For 12 crystals that contain platinum, the question is which one has a density of states near the Fermi level of 0.53 states/eV per atom within 0.02 states/eV per atom. Runs use PBEsol with CP2K 2026.2, one crystal at a time.

Earlier calculations provide the mean nearest-neighbour distance for all candidates, as shown here.

| candidate | structure | mean nearest-neighbour distance (Å) |
|---|---|---|
| NiPtGe2 | Pmc2_1 | 2.41 |
| Hf4ZnPt | C2/m | 2.86 |
| FePtB2 | Amm2 | 2.02 |
| TiPt3 | Cu3Au type | 2.76 |
| PtIrSiGe | Pmn2_1 | 2.44 |
| Co2PtSi6 | P-3m1 | 2.30 |
| PtGe | P2_13 | 2.59 |
| GaPt3 | Cu3Au type | 2.76 |
| TaPt | P4/mmm | 2.79 |
| Cu3Pt2 | P-3m1 | 2.47 |
| MnPtSb | half-Heusler | 2.69 |
| NbCo2Pt | P4/mmm | 2.61 |

In earlier results for crystals that contain platinum, those whose mean nearest-neighbour distance is larger mostly have a higher density of states near the Fermi level. The selection follows this rule, restricted to crystals that contain platinum.

TiPt3 comes first and gives 0.42 states/eV per atom.

Too low: the search moves to a larger mean nearest-neighbour distance, choosing Hf4ZnPt (2.86 Å). The result is 0.62 states/eV per atom.

The last two results, joined by a straight line, point to a mean nearest-neighbour distance of about 2.81 Å. Of the remaining crystals, TaPt (2.79 Å) is nearest, with 0.53 states/eV per atom.

The search stops here, since this crystal meets the target. Total: three runs.